We want the share of Ag replaced by Na at which Ag2GeS3 (Cmc2_1) has a volume per atom of 23.76 Å³, within 0.10 Å³. To find it, runs are made with PBE in GPAW. Calculations can be run only at the following settings: 0, 25, 50, 75 and 100 %.

The first run, at 50 %, gives 24.48 Å³.

The result exceeds the target, but it does not tell us which way to go. A second run at 0 % gives 23.00 Å³.

From the last two runs, a linear estimate places the target near 26 %. The run at 25 %, the nearest available, yields 23.71 Å³.

Since this is close enough to 23.76 Å³, the search ends at this point.